Which number of layers yields a band gap of 5.79 eV (within 0.03 eV) for MgCl2 (CdI2 type)? We answer with LDA calculations in FLEUR MaX-R8.1. All structures were relaxed with rev-vdW-DF2 before these calculations. Only 1, 2, 3 and 4 layers are available as settings for the runs.

A first run at 3 layers returns 5.37 eV. That is too low, and one run does not show which way to go, so we try 1 layer. It gives 5.80 eV. The search ends at 1 layer, where the value of 5.80 eV meets the target, after two runs.